This search seeks the strain along [110] under uniaxial stress for which ZrSnO3 (P4mm) has a transverse strain of −0.18 %, with a tolerance of 0.03 %. Each run is a PBEsol calculation performed in GPAW. Calculations are available only at the following settings: -1, -0.5, +0.5 and +1 %.

A first calculation is made at −1 % and returns 0.33 %. The result up to this point is too high. Given that a crystal that is stretched in one direction usually shrinks across it, the setting +0.5 % is examined next. It gives −0.17 %. This agrees with the target of −0.18 % within the tolerance, and the search ends after two runs.